One of 13 crystals that contain selenium is to be identified whose effective electron mass comes to 0.137 mₑ, within 0.020 mₑ. The candidates are calculated in turn with mBJ in VASP. All calculations use structures relaxed beforehand with PBE+D3(BJ). The band gap of each candidate is known from earlier calculations and is listed in the following table.

| candidate | structure | band gap (eV) |
|---|---|---|
| Sb2SeSI2 | Pmn2_1 | 1.851 |
| Hf2SeS3 | P3m1 | 1.211 |
| BiSbTeSeS | R3m | 1.013 |
| In2TeSe | R3m | 0.745 |
| Al2TeSe | R3m | 1.544 |
| Sn2Se3S | P3m1 | 1.069 |
| Sn3Se2S4 | Cm | 1.592 |
| Sb2Se3 | Pnma | 1.174 |
| As2SeSI2 | Pmn2_1 | 1.499 |
| SbAsSeSI2 | Pm | 1.627 |
| BiSbTeSe2 | R3m | 0.689 |
| Ga2SeS | P6_3mc | 2.027 |
| SbAsSeSI2 | P2_1 | 1.712 |

For crystals that contain selenium, previous calculations indicate that the effective electron mass is mostly larger where the band gap is larger. The candidates are selected on this basis.

The first candidate is As2SeSI2, whose effective electron mass comes out as 0.294 mₑ. Since the value is too high, the search moves to a smaller band gap and takes BiSbTeSeS (1.013 eV), which yields 0.186 mₑ. A straight line through the last two results places the target at a band gap of about 0.792 eV. Of the remaining candidates, In2TeSe comes nearest (0.745 eV), and it gives 0.123 mₑ. This is the crystal that was looked for, and the search stops here.